The aim is to find the share of Mg replaced by Zn at which MgCN2 (R-3m) has a refractive index at 589 nm with excitons of 1.804 within 0.010, using G0W0+BSE calculations in VASP. All calculations used structures relaxed beforehand with HSE06. Runs are available only at 0, 25, 50, 75 and 100 %.

We begin at 100 % and obtain 2.095. The first result, obtained at the outermost setting, exceeds the target. All remaining settings therefore lie in one direction, and the next run, with 50 %, gives 1.951. The change was in the right direction but too small. Going further, to 25 %, gives 1.871. A straight line through the last two runs reaches the target at about 4 %. The nearest available setting, 0 %, gives 1.797. This meets the target of 1.804 within the allowed deviation. No further runs are needed.